Our goal is an elastic constant C33 of 51.4 GPa, within 9.0 GPa, among 11 crystals that contain lead. We run PBEsol in the unnamed plane-wave code on one candidate at a time.

Earlier calculations give the formation energy for each of the candidates, as listed below.

```
candidate   structure  formation energy (eV/atom)
BaSrHfPbO6   P4_2/mmc                      −2.557
BaGe2PbO6      P4/mmm                      −1.819
CuPbAs       P4_2/mmc                       0.282
Pb4TeSe2S        P3m1                      −0.342
Ca2PbF6         P-3m1                      −3.398
CdPbSe2        P4/mmm                      −0.455
ZrTiPb2O6      P4/mmm                      −2.414
MgPbO3            R3c                      −1.665
SnPb6S7          R-3m                      −0.549
Pb3SeS2        I4/mmm                      −0.548
CaPbO3            R-3                      −1.844
```

The choice is guided by what earlier results show for crystals that contain lead: where the formation energy is higher, the elastic constant C33 is mostly lower.

1. First we calculate SnPb6S7 and get 86.3 GPa.
2. Too high. We pick Pb4TeSe2S, whose formation energy is higher at −0.342 eV/atom, and obtain 52.0 GPa.

Its value is close enough to 51.4 GPa, which makes it the crystal we wanted. The search took two runs.